# GaBAsP (P3m1): finding the biaxial strain in the (0001) plane that gives the wanted mean nearest-neighbour distance

Question: at which biaxial strain in the (0001) plane does the mean nearest-neighbour distance of GaBAsP (P3m1) reach 2.142 Å, within 0.001 Å? Calculations with PET-MAD-S 1.6 in UPET are used to find out. We can set up runs at -2.4, -1.6, -0.8 and 0 % and at no other setting.

At 0 % the result is 2.155 Å. Current value too high. As stretching a crystal usually moves its atoms apart, −0.8 % is the setting to try now. It gives 2.150 Å. Drawing a straight line through the two latest results points to roughly −2.08 %. At −2.4 %, the nearest setting, the value is 2.142 Å. This meets the target of 2.142 Å. Search ends.